Calculations with PBEsol in VASP 6.6.1 are used to find the biaxial strain in the (001) plane at which Si3Ge3N8 (Cc) attains a mean nearest-neighbour distance of 1.7808 Å, to within 0.0010 Å. Calculations are available only at the settings 0, +1, +2 and +3 %.

A first calculation at 0 % yields 1.7595 Å. It is known that stretching a crystal usually moves its atoms apart. As the result so far is too low, the search moves to +1 %, where the value is 1.7664 Å.

A linear estimate from the last two results places the target near +3.1 %. The closest setting available, +3 %, yields 1.7806 Å. The target of 1.7808 Å is thereby met within the tolerance, and the search ends after three runs.